## Finding a crystal with a chosen Debye temperature among crystals that contain selenium

This section records a search among 10 crystals that contain selenium for one with a Debye temperature of 191 K, with a tolerance of 3 K. Candidates are calculated one after another with PET-OMat-S+D3(BJ) using UPET. Known values of mean atomic mass for the candidates are as follows.

| candidate | structure | mean atomic mass (u) |
|---|---|---|
| Cd6Te4SeS | P3 | 108.0 |
| Zn6Te2Se3S | P3m1 | 76.4 |
| GaSb3Te5Se | Pm | 115.2 |
| Cd4Te2SeS | Pmm2 | 102.0 |
| BaSe3 | P4/mbm | 93.6 |
| Cd4HgTe2Se3 | Cm | 114.2 |
| Na4Se5S | Cm | 51.9 |
| K8SeS3 | Pm-3m | 40.7 |
| Cd2SeS | P-4m2 | 84.0 |
| Sb4Te5Se | Cm | 120.4 |

Among crystals that contain selenium, a higher mean atomic mass has mostly gone with a lower Debye temperature in earlier results, and the choice of candidates is guided by this.

For Cd4HgTe2Se3, the first candidate, the Debye temperature comes out at 153 K. That falls short, so the next candidate is Cd2SeS, with a lower mean atomic mass of 84.0 u. The calculation gives 192 K. Being within the tolerance, this crystal satisfies the search, and no further candidates are examined.